## Screening crystals that contain tantalum for a wanted value of the mean nearest-neighbour distance

Which of 10 crystals that contain tantalum has a mean nearest-neighbour distance of 2.1473 Å, within 0.0100 Å? The mean nearest-neighbour distance is calculated for one candidate at a time with SevenNet-0 in SevenNet. The mean atomic mass of each candidate is already known and is listed below.

| candidate | structure | mean atomic mass (u) |
|---|---|---|
| Ba2TaAlO6 | P4/mmm | 57.86 |
| Ta4CN3 | Cmmm | 97.23 |
| Sr4TaNbAl2O12 | I4/mmm | 43.51 |
| TaNbV2O8 | Pm | 41.98 |
| TaNbVN3 | Amm2 | 61.14 |
| Ta2C | R-3m | 124.64 |
| HfTaMoSi6 | P2 | 69.32 |
| TaInO2 | P-6m2 | 81.94 |
| TaW3N4 | Pmm2 | 98.56 |
| NaLiTaNbO6 | R3 | 39.98 |

Among crystals that contain tantalum, a higher mean atomic mass has mostly gone together with a larger mean nearest-neighbour distance in earlier results. The search uses this as a guide.

Starting with Ta2C, the calculated mean nearest-neighbour distance is 2.1944 Å.

The value is too high, so the search turns to a lower mean atomic mass: TaW3N4, at 98.56 u, gives 2.1448 Å.

With this the search is complete. This crystal meets the target of 2.1473 Å within the tolerance.